Which of 10 crystals of three elements has a band gap of 2.26 eV, within 0.10 eV? To answer this, the band gap is computed with PBEsol, using FLEUR, for one candidate at a time. All structures had first been relaxed using HSE06, and these calculations start from the relaxed geometries.

Each candidate's mean atomic mass is known beforehand and appears in the following table.

```
candidate         structure  mean atomic mass (u)
MgSiO3                 Cmcm                  20.1
GePbTe2                  Pm                 133.8
ScCuS2                I-42d                  43.2
CdGeP2                I-42d                  61.7
Ba4CaO5                I4/m                  66.9
LiScO2                 R-3m                  21.0
NbBiO4                 P2/c                  61.0
SrTiO3                 R-3c                  36.7
GaCuS2                 R-3m                  49.3
LuGaO3     cubic perovskite                  58.5
```

In earlier results for crystals of three elements, those with a higher mean atomic mass mostly had a smaller band gap. The search relies on this trend when choosing candidates.

For the first candidate, LuGaO3, the calculated band gap is 2.98 eV. The value exceeds the target. The next choice is CdGeP2, which has a higher mean atomic mass of 61.7 u, and the calculation gives 0.75 eV. The result lies below the target, so the search turns to NbBiO4, whose mean atomic mass of 61.0 u is lower. Its calculated value is 2.23 eV. This is close enough to the target of 2.26 eV, and the search among the crystals ends here.